# Selection of cadmium-doped crystals by substitution energy

The aim was to find which of 11 cadmium-doped crystals had a substitution energy of 7.44 eV, within 0.10 eV. The substitution energy was calculated for one candidate at a time with SevenNet-0 in SevenNet 0.13.0.

Before the search, the distance to the site's neighbours of each candidate was already known from earlier calculations:

```
candidate   crystal structure                                                               defect  mean distance to neighbours (Å)
Li3Bi                   Fm-3m                                           Cd-doped, cell of 32 atoms                            3.041
AlGa3O6                    R3                                           Cd-doped, cell of 40 atoms                            2.261
Li5Tl2                   R-3m                                           Cd-doped, cell of 28 atoms                            3.090
Mg6AlSn                 P-6m2                                           Cd-doped, cell of 24 atoms                            3.139
LiZnSb                   Pmmn  Cd-doped, +0.5% biaxial strain in the (100) plane, cell of 24 atoms                            3.130
AlIn2Sb2As               P3m1                                           Cd-doped, cell of 24 atoms                            2.780
InN                  wurtzite                                           Cd-doped, cell of 36 atoms                            2.271
AlB2                   P6/mmm                                           Cd-doped, cell of 24 atoms                            2.572
AlGaIn2As4                R3m                                           Cd-doped, cell of 32 atoms                            2.647
Al2SiO5                  Pnma                                           Cd-doped, cell of 32 atoms                            2.111
GaInSb2                 P-4m2                                           Cd-doped, cell of 32 atoms                            2.841
```

Among cadmium-doped crystals, a larger distance to the site's neighbours mostly went with a lower substitution energy in earlier results, and the search made use of this.

First, Cd-doped AlIn2Sb2As was calculated, giving 0.02 eV. The value fell short of the target, so the search moved to a smaller distance to the site's neighbours, taking Cd-doped Al2SiO5 (2.111 Å). It gave 7.42 eV. The search ended here, since this crystal was the one being looked for.